# Biaxial strain in the (0001) plane and the mean nearest-neighbour distance of ScMn3Fe3Sn6 (P6mm)

The aim is to find the biaxial strain in the (0001) plane at which the mean nearest-neighbour distance of ScMn3Fe3Sn6 (P6mm) reaches 2.744 Å, within 0.001 Å. This is determined by calculations with PBE in VASP. The admissible settings for a run are limited to -0.75, 0, +0.75 and +1.5 %.

The first run, at 0 %, gives 2.741 Å. At this stage the result was too low. It is known that stretching a crystal usually moves its atoms apart. Accordingly, the search moved to +0.75 %, where the calculated value was 2.746 Å. No available setting met the tolerance. The target of 2.744 Å lies between the results for the neighbouring settings 0 % and +0.75 %, but neither falls within the tolerance. The closer of the two is +0.75 %, with 2.746 Å. Linear interpolation between the two results places the target at about +0.45 %.